**Lattice parameter c of Al2Cu5Pt (R-3m) as a function of pressure**

Task: find the pressure at which Al2Cu5Pt (R-3m) has a lattice parameter c of 20.1553 Å, give or take 0.0200 Å. Each run uses EAM in LAMMPS. Only a fixed set of settings is allowed: 0, 2, 4 and 6 GPa.

To begin, we take 0 GPa. This yields 20.4796 Å. So far the value is too high. Since pressure usually shortens the lattice parameters, the search moves to 4 GPa. The result is 20.2342 Å.

A linear estimate from the last two points puts the target near 5.3 GPa. We run at 6 GPa, the closest setting on offer, and get 20.1416 Å. The target is met, so the search finishes.